## Finding the pressure that gives TiAlMoC (P-3m1) a chosen lattice parameter c

The aim is to find the pressure at which TiAlMoC (P-3m1) has a lattice parameter c of 13.4010 Å, within 0.0060 Å. The runs were made with r2SCAN in the unnamed plane-wave code. Calculations can be run only at the settings 0, 2, 4 and 6 GPa, so the answer has to be taken from among these values.

The search starts at 4 GPa, with a result of 13.4401 Å. It is known that pressure usually shortens the lattice parameters. As the value obtained so far is too high, the search moves to 6 GPa, and the result there is 13.4005 Å. The target, 13.4010 Å, is reached within the tolerance, so the search ends.